Which of 12 crystals of space group R3m has a minimum optical phonon frequency of 198 cm⁻¹, within 5 cm⁻¹? To answer this, the minimum optical phonon frequency was calculated one candidate at a time using LDA in SIESTA. From earlier calculations, the volume per atom is available for every candidate, as shown in the following table.

```
candidate,volume per atom (Å³)
BiSb,31.628
MgSiN2,10.660
BiAs,26.802
AlBAsN,12.178
Ga2TeSe,26.154
Sc2Te2Se,26.225
BiP,24.476
SnPbP2,29.836
GaSbAs2,27.341
Ga4TeSe2S,24.358
GaAlAs2,22.607
BiSbSe3,26.843
```

Among crystals of space group R3m, previous results suggest that when the volume per atom is larger, the minimum optical phonon frequency is mostly lower, so this relation was used to select candidates.

The first candidate is GaAlAs2, whose minimum optical phonon frequency comes out as 65 cm⁻¹. Because the last result is too low, MgSiN2 was taken next, as its volume per atom of 10.660 Å³ is smaller, and the calculation gives 195 cm⁻¹. This value is sufficiently close to the target, so this crystal is the one the search was aiming for.